At which biaxial strain in the (100) plane does the volume per atom of Hf2TiSiO8 (Cmm2) come to 10.61 Å³, within 0.04 Å³? This is answered by PET-OMat-S calculations carried out in UPET. Calculations can be carried out only at -2, -1, 0, +1 and +2 %.

A first run is made at 0 %, giving 10.96 Å³. It is known that stretching a crystal usually gives it more volume. With the current value too high, -1 % was therefore chosen next, and 10.78 Å³ was obtained.

Linear estimation from the last two runs gives about -1.9 %. The run is made at -2 %, the closest available, with the result 10.60 Å³. With this, 10.61 Å³ is matched within the tolerance after three runs, and the search is closed.